The task is to find the biaxial strain in the (0001) plane at which the volume per atom of WMoSeS3 (P3m1) reaches 18.440 Å³, within 0.040 Å³. We answer this with PET-OMat-S+D3(BJ) calculations in UPET. Runs are limited to -1.6, -0.8, 0, +0.8 and +1.6 %, and no other setting can be chosen.

Our first setting is +1.6 %. The result is 18.541 Å³.

The next run uses 0 %. It was chosen because the value so far is too high and because stretching a crystal usually gives it more volume. The result is 18.094 Å³.

The target is bracketed by the runs at 0 % and +1.6 %. A run at +0.8 %, in between, gives 18.320 Å³.

The search ends without a setting inside the tolerance. The target of 18.440 Å³ falls between the results of +0.8 % and +1.6 %, two neighbouring settings, but neither lands close enough. The better of them is +1.6 %, at 18.541 Å³. Linear interpolation between the two results gives about +1.23 % for the target.